Out of 12 crystals that contain silicon, I want one whose minimum direct gap comes to 0.862 eV within 0.200 eV. The calculations use r2SCAN in GPAW 26.7.0, and I do them for one candidate at a time. Before these calculations, all structures had been relaxed with PBEsol. I start from the mean atomic mass, which is available for all candidates:

```
candidate         mean atomic mass (u)
Zn2SiO4 (spinel)                    32
SiGeSn2 (R3m)                       85
SnSiO4 (I4_1md)                     35
MgSiAs2 (Pna2_1)                    51
Si2GeN4 (R3m)                       26
SiSn (P3m1)                         73
Si5Ge3 (Amm2)                       45
Si5PbC6 (P3m1)                      35
SiO2 (P4_2/mnm)                     20
YScSi2O7 (C2)                       27
SiGe3 (P6_3mc)                      61
FeSi (P2_13)                        42
```

Earlier results for crystals that contain silicon show that those with a higher mean atomic mass mostly have a smaller minimum direct gap. This relation guides the choice among the candidates. For SiGeSn2, the first candidate, I get 0.236 eV. That is too low, so the next candidate should have a lower mean atomic mass. I chose SiSn, whose mean atomic mass is 73 u. It gives 0.770 eV. That matches the target of 0.862 eV, and the search ends after two runs.